**The pressure at which Cu (fcc) reaches a given Fermi velocity**

Using rSCAN in GPAW 26.7.0, we look for the pressure that gives Cu (fcc) a Fermi velocity of 11.60 ×10⁵ m/s, within 0.01 ×10⁵ m/s. We are restricted to the settings 0, 2.5, 5, 7.5 and 10 GPa, since these are the only ones for which calculations can be run.

Starting at 7.5 GPa, we find 11.69 ×10⁵ m/s. Too high, then. To learn which way the value moves, a second run is made at 10 GPa, yielding 11.73 ×10⁵ m/s. A straight line through the last two runs reaches the target at about 1.9 GPa. The nearest setting available is 2.5 GPa, which gives 11.60 ×10⁵ m/s. This lies within the tolerance of the target, so the search ends after three runs.